Target: a density of 5.3 g/cm³, within 0.1 g/cm³, among 10 crystals of space group P-6m2. Each candidate is calculated in turn with PET-OMat-S+D3(BJ) in UPET.

The mean atomic mass of each candidate is already known:

```
candidate    mean atomic mass (u)
Ga2SeS                         63
HgPbSe2                       141
Al2SeS                         41
AlGa3B4P4N4                    29
AlGa5N6                        38
LaLuO3                         72
MoSeS                          69
In4Se3S                        91
In2SeS                         85
AlB5N6                         14
```

Among crystals of space group P-6m2, a higher mean atomic mass has mostly gone with a higher density in earlier results. The search uses this as a guide. In2SeS comes first and gives 5.1 g/cm³. This is too low, so a crystal with a higher mean atomic mass is next: In4Se3S, at 91 u. It gives 5.3 g/cm³. With the target of 5.3 g/cm³ met within tolerance, this crystal ends the search. In total, two runs were made.